# Adjusting the share of In replaced by Ta to obtain a chosen volume per atom for In (bcc)

At which share of In replaced by Ta does the volume per atom of In (bcc) come to 25.929 Å³, within 0.400 Å³? This question is answered here with PBEsol calculations in VASP 6.6.1. Only the settings 0, 37.5, 50, 87.5 and 100 % were available for the runs.

The search begins at 100 %, where the result is 17.698 Å³. A value below the target was obtained in the first run, which used a setting at one end of the range. The search is therefore continued on the one remaining side, with 87.5 %. The result is 17.915 Å³. The previous step went the right way without getting far enough, and so the next run at 50 %, further on, gives 18.914 Å³. Because the last step was in the right direction but too small, 37.5 % was tried next, further along, and it gives 19.707 Å³. The last step went in the right direction but not far enough, so the next run was made further on at 0 %, which gives 25.755 Å³. That is within the tolerance, so this run concluded the search.